This entry seeks a crystal with a shear modulus of 39.7 GPa, within 2.0 GPa, among 13 crystals of two elements. Each candidate is calculated in turn with PET-MAD-S 1.6, using UPET. The mean nearest-neighbour distance of each candidate is known from earlier calculations and is listed below.

| candidate | structure | mean nearest-neighbour distance (Å) |
|---|---|---|
| TiO2 | rutile | 1.95 |
| SnPb3 | P-4m2 | 2.94 |
| Si7Pb3 | R3m | 2.48 |
| LuAu | CsCl type | 3.03 |
| InF3 | ReO3 type | 2.07 |
| TiO2 | I4_1/amd | 1.93 |
| Zr7Nb2 | P-6m2 | 2.94 |
| SnS | rock salt | 2.91 |
| GaNi | CsCl type | 2.49 |
| TaW | CsCl type | 2.80 |
| ZrO2 | P4_2/nmc | 2.07 |
| LaSc3 | Fm-3m | 3.29 |
| GaAs | R-3m | 2.45 |

The choice is guided by earlier results for crystals of two elements, in which a larger mean nearest-neighbour distance is mostly accompanied by a lower shear modulus.

1. The first calculation, for SnPb3, yields 12.5 GPa.
2. With the result below the target, GaNi follows, having a mean nearest-neighbour distance of 2.49 Å, which is smaller. Its result is 39.6 GPa.

With the target of 39.7 GPa met within the tolerance, the search ends here, after two runs, with this crystal.